An ionisation energy of 6.41 eV, within 0.08 eV, is the target of this search among 10 films with (11-20) faces. For each candidate, the ionisation energy is obtained from a separate HSE06@PBE calculation in GPAW. Relaxed structures from PBEsol served as input for the calculations reported here. The band gap of each candidate, known from earlier calculations, is listed below.

```
candidate        crystal structure             film  band gap (eV)
Na3YCl6(11-20)                 R-3            3.5 Å            5.8
Zn2PI(11-20)                   R3m            4.0 Å            3.5
BaPbS2(11-20)                 R-3m            8.7 Å            2.7
NaInS2(11-20)                 R-3m            3.8 Å            3.5
AlIn3P4(11-20)                P3m1            4.1 Å            2.8
InAlSb2(11-20)                 R3m           11.2 Å            1.0
BaCa2S3(11-20)               P-3m1            6.2 Å            2.5
ZnCd3Se4(11-20)               P3m1            4.2 Å            3.1
Ga3AlN4(11-20)                P3m1            4.7 Å            2.7
Si5Ge(11-20)                  P3m1  7.8 Å, H-capped            1.9
```

For films with (11-20) faces, it is known from earlier results that a larger band gap is mostly accompanied by a higher ionisation energy. This trend is used to select the next candidate.

The calculation of InAlSb2(11-20) is carried out first and gives 4.95 eV.

This result is below the target, so a crystal with a larger band gap is taken next: BaPbS2(11-20), whose band gap is 2.7 eV. It gives 4.44 eV.

The result for BaPbS2(11-20) moved away from the target, contrary to the rule of thumb, which shows that the band gap is not the only factor. The search is continued. A larger band gap is sought in the next candidate because the last result lies below the target. This leads to Na3YCl6(11-20), with 5.8 eV, which gives 7.73 eV.

This result is above the target, so a crystal with a smaller band gap is taken next: Zn2PI(11-20), whose band gap is 3.5 eV. It gives 6.45 eV.

This crystal is therefore accepted as the one looked for, and the search is concluded.